**Target band gap for AlBiO3 (R-3): a search over the biaxial strain in the (0001) plane**

This section describes how I searched for the biaxial strain in the (0001) plane at which the band gap of AlBiO3 (R-3) equals 2.67 eV within 0.01 eV, with calculations at the PBEsol+D3(BJ) level in GPAW. All calculations used structures that had previously been relaxed with PBE+D3(BJ). Only -1.2, 0, +1.2 and +2.4 % can be used as settings.

At -1.2 %, the first calculation yields 2.90 eV. First run: an extreme setting, and the value is too high. There is nothing further out in that direction, so the search moves the other way. 0 % gives 2.86 eV. The last step went in the right direction but not far enough, so I continued to +1.2 %. It gives 2.75 eV. A linear estimate from the last two points gives about +2.1 %, so I chose the nearest available setting, +2.4 %. This yields 2.67 eV. This is within the tolerance of the target, so I stopped the search here.